## The biaxial strain in the (0001) plane that gives Mn3Co4 (R-3m) a chosen volume per atom

The task is to find a biaxial strain in the (0001) plane for Mn3Co4 (R-3m). At that biaxial strain in the (0001) plane, the volume per atom should be 9.63 Å³, within 0.02 Å³. Calculations with LDA in the unnamed plane-wave code answer this. The settings at which a calculation may be performed are restricted to -3, -2, -1 and 0 %.

The search begins at 0 %. There the value is 9.76 Å³.

So far the result was too high. It is known that stretching a crystal usually gives it more volume. That pointed to -2 % as the next setting. The run gave 9.47 Å³.

Draw a straight line through the last two results. It meets the target near -0.9 %. The closest setting is -1 %, which gives 9.62 Å³.

The target is met within the tolerance. That ends the search after three runs.